The question here is which of 14 crystals that contain selenium has an effective hole mass of 0.574 mₑ, within 0.020 mₑ. The effective hole mass is calculated with LDA in CP2K, for one candidate at a time.

The table below gives the minimum direct gap of every candidate, taken from earlier calculations.

\begin{tabular}{lrr}
\hline
candidate & structure & minimum direct gap (eV) \\
\hline
Zn5HgSe6 & Pm & 0.6 \\
Sc2Se3 & P-3m1 & 1.7 \\
Zn3Se2S & P3m1 & 1.3 \\
ZnCd2Te2Se & Imm2 & 0.5 \\
Cd5Te2Se2S & Imm2 & 0.3 \\
Cd4Te2SeS & P-42m & 0.4 \\
Al4Se3S & Cm & 1.4 \\
As2Se3 & C2/m & 0.5 \\
AlGa2In3Se3S3 & Cm & 0.6 \\
Ga8Se7S & Pm & 0.8 \\
Zn4Pb4SeS7 & Cm & 1.6 \\
Cs2TiAg2Se4 & P4\_2/mcm & 1.6 \\
MoSe2 & P6\_3/mmc & 1.5 \\
MgPb2Se3 & P-3m1 & 0.4 \\
\hline
\end{tabular}

For crystals that contain selenium, earlier results suggest a simple guide: a larger minimum direct gap usually comes with a larger effective hole mass. The choice of candidates follows this rule. Taking Ga8Se7S as the first candidate, we obtain an effective hole mass of 0.214 mₑ. As the last result is too low, we move to Zn4Pb4SeS7, whose minimum direct gap is larger at 1.6 eV, and obtain 0.582 mₑ. With this value inside the tolerance, the crystal in question has been found.